Calculations with rev-vdW-DF2 in VASP, made for one candidate at a time, are used to identify which of 15 crystals of space group P-3m1 has a density of 5.36 g/cm³, within 0.20 g/cm³. The table below gives the mean atomic mass of each candidate, which is available in advance.

| candidate | mean atomic mass (u) |
|---|---|
| FeH2O2 | 18 |
| WTeS | 114 |
| SbSe | 100 |
| SnBi4Te7 | 154 |
| ReWTe4 | 147 |
| B2SbN3 | 31 |
| SnSeS | 77 |
| MoSnS4 | 57 |
| In2Pb2Se5 | 115 |
| HfSnSe4 | 102 |
| Co3Ni2Pd | 67 |
| Mo2Te3Se | 109 |
| V2Ge2O5 | 36 |
| Sc4PbTe7 | 107 |
| Ge2As2O5 | 42 |

Among crystals of space group P-3m1, a higher mean atomic mass has mostly gone with a higher density in earlier results. The choice of candidate follows this.

The search starts with FeH2O2, whose density is found to be 3.72 g/cm³. A higher mean atomic mass is needed after this low result, and MoSnS4, at 57 u, is calculated next, giving 4.71 g/cm³. According to a linear estimate from the last two results, the target corresponds to a mean atomic mass of about 83 u. The nearest remaining candidate is SnSeS, at 77 u, which yields 5.16 g/cm³. Since its value falls within the tolerance, this crystal is the one sought.